Consider BN (Fmm2). Calculations with GFN1-xTB in tblite 0.8.0 are used to find the strain along [010] under uniaxial stress at which its uniaxial stress equals −0.114 GPa, to within 0.020 GPa. We are restricted to the settings -2, -1, +1 and +2 %, and no other runs can be performed.

Starting at +1 %, we find 0.097 GPa.
So far the value is too high. Since more stretching needs more tensile stress, the next setting should lie on the side that corrects this, and we therefore try −2 %, which gives −0.249 GPa.
A linear estimate from the last two points puts the target at roughly −0.8 %, so the next run is at −1 %, the nearest setting we can use. It yields −0.115 GPa.
That is close enough to −0.114 GPa to meet the tolerance, and the search is therefore finished.